## The band gap of crystals of four elements: finding a match to a target

Which of 14 crystals of four elements has a band gap of 1.970 eV, within 0.200 eV? The band gap is calculated with r2SCAN in VASP, one candidate at a time.

For each candidate, the formation energy is known from earlier calculations:

| candidate | formation energy (eV/atom) |
|---|---|
| Ga2In3Tl3C6 (Pm) | 1.074 |
| CsScHf2O6 (Amm2) | -3.373 |
| GaCd2AgS4 (Pmn2_1) | -0.719 |
| MgZn2HgTe4 (P-4m2) | -0.579 |
| ZrHf2NbN4 (Cmmm) | -1.792 |
| TiSiGe2O8 (Cmmm) | -2.460 |
| Ta2ReMoP4 (Pmm2) | -0.681 |
| NaGaTeSe (P4mm) | -0.392 |
| Mg2ScCuS4 (I-42m) | -1.484 |
| MgZrAl2O6 (R32) | -3.304 |
| Y3AgAs2Te2 (P-4m2) | -1.117 |
| TiNbWN3 (Pm) | -1.247 |
| Pb4TeSe2S (P4/mmm) | -0.606 |
| ZrTi2VC4 (C2/m) | -0.860 |

Earlier results for crystals of four elements show that those with a higher formation energy mostly have lower values of band gap. This guides the choice.

The first result, for TiNbWN3, is 0.000 eV. Too low. Moving to a lower formation energy, the next candidate is TiSiGe2O8 (-2.460 eV/atom), which yields 2.205 eV. This is above the target. A candidate with a higher formation energy should help, and ZrHf2NbN4 has one, at -1.792 eV/atom. Its result is 0.000 eV. For a target of 1.970 eV, the search rule and the results so far narrow the formation energy to between -2.460 eV/atom and -1.792 eV/atom. No untried candidate lies in this interval, so the search stops here. The closest result remains 2.205 eV, for TiSiGe2O8.